Worked example: choosing from films with (11-20) faces by ionisation energy

Which of 16 films with (11-20) faces has an ionisation energy of 6.1 eV, to within 0.1 eV? The ionisation energy is calculated with rev-vdW-DF2 in VASP, one candidate at a time. It should be borne in mind that the atomic positions and cell shapes come from a prior relaxation with PBE.

We begin with the band gap of each candidate, known from previous calculations and set out below.

```
candidate          crystal structure                     film  band gap (eV)
In2CS(11-20)                     R3m                    7.7 Å          0.507
Cs6IClO2(11-20)                P-6m2                   16.2 Å          1.012
Ge2PbTe3(11-20)                    –  13 Å, Pb at the surface          0.447
AlIn2AsP2(11-20)                P3m1                   10.4 Å          1.096
CdGe2Te3(11-20)                    –  13 Å, Cd at the surface          0.420
Zn2SeS(11-20)                    R3m                    4.0 Å          2.468
ZnCd2Te3(11-20)                 P3m1                    6.9 Å          1.397
Cd3SeS2(11-20)                  P3m1                    4.3 Å          1.905
InAs(11-20)                 wurtzite                    8.7 Å          0.892
Al4BiSbAs2(11-20)                R3m                   10.7 Å          0.393
SiGe4Sn(11-20)                  P3m1          4.1 Å, H-capped          1.680
SiGe2Sn(11-20)                   R3m          6.3 Å, H-capped          1.121
Al5As4P(11-20)                   R3m                    8.0 Å          1.208
ZnSiN2(11-20)                   R-3m                    8.5 Å          1.208
TaGaC2(11-20)                    R3m                    8.6 Å          0.518
CaHfPN(11-20)                    R3m                    7.0 Å          0.894
```

In earlier results for films with (11-20) faces, those with a larger band gap have mostly had a higher ionisation energy, so we choose candidates with this in mind.

We begin with SiGe2Sn(11-20), and its ionisation energy is found to be 4.9 eV. The target has not been reached, and so the next choice is Cd3SeS2(11-20), with a larger band gap (1.905 eV). This gives 6.1 eV. This is the crystal we were looking for, so the search ends here.